Search over biaxial strain in the (001) plane for a target net spin moment per atom of MnFe3Ni4 (P2/m)

The net spin moment per atom of MnFe3Ni4 (P2/m) should reach 1.51 μB within 0.01 μB. The biaxial strain in the (001) plane is varied to find the point. Method: PBEsol, program: GPAW 26.7.0. The choice is limited to -1.5, -0.75, 0, +0.75 and +1.5 %. Runs at other settings are not possible.

First setting 0 %. The value comes out as 1.45 μB. The value lies below the target. A second run at +1.5 % should show the direction. It gives 1.51 μB. The value is within the tolerance. The target was 1.51 μB. Runs made: two runs.